The biaxial strain in the (001) plane giving a density of 14.628 g/cm³ ± 0.050 g/cm³ for TaC (rock salt) is sought. Runs are made with PBE in VASP. Only the settings -3, -2, -1 and 0 % are available for calculation.

At 0 %, 14.269 g/cm³ is obtained. Because stretching a crystal usually lowers its density, and the value obtained so far is too low, the search was moved to -1 %. This run gave 14.519 g/cm³.

Since the last step fell short, the setting is moved on to -2 %, which gives 14.776 g/cm³. No available setting reaches 14.628 g/cm³ within the tolerance. The target falls between the results at -2 % and -1 %, two neighbouring settings. Of these, -1 % is closer, with 14.519 g/cm³. A linear estimate between the two results places the target at about -1.4 %.